Screening crystals that contain oxygen for a given minimum direct gap

The aim is to find, among 14 crystals that contain oxygen, one whose minimum direct gap equals 1.312 eV within 0.100 eV. Candidates are calculated one at a time with PBE, using Quantum ESPRESSO.

Values of mean nearest-neighbour distance for all candidates, known from earlier calculations, are collected in the table below.

\begin{tabular}{lr}
\hline
candidate & mean nearest-neighbour distance (Å) \\
\hline
SnPbO2 (R3m) & 2.2334 \\
MgZn3O4 (P3m1) & 1.9967 \\
Pb2B2O5 (P-1) & 1.6066 \\
Ca2ScTaO6 (Pmm2) & 2.0271 \\
ScTaPb2O6 (P4/mmm) & 2.1582 \\
KNbSO2 (P4mm) & 2.2059 \\
La2Ti3ZnO10 (I-4m2) & 1.9890 \\
LuYGa2O6 (P4/mmm) & 2.0644 \\
Ta2O5 (Pmm2) & 1.9485 \\
NaLiTa2O6 (Amm2) & 1.9871 \\
CsLiH4SO5 (Cm) & 1.4442 \\
BaCdSeO (Cmcm) & 2.5045 \\
SiGeO4 (F-43m) & 1.6359 \\
Ca2TaBiO6 (I4/m) & 2.1264 \\
\hline
\end{tabular}

The choice of candidates follows a trend from earlier results for crystals that contain oxygen: a larger mean nearest-neighbour distance mostly comes with a smaller minimum direct gap.

The first candidate is Ca2ScTaO6, with a calculated minimum direct gap of 3.108 eV. The value is too high. We therefore turn to SnPbO2, whose mean nearest-neighbour distance is larger at 2.2334 Å, and obtain 1.341 eV. This crystal meets the target, and no further candidates are examined.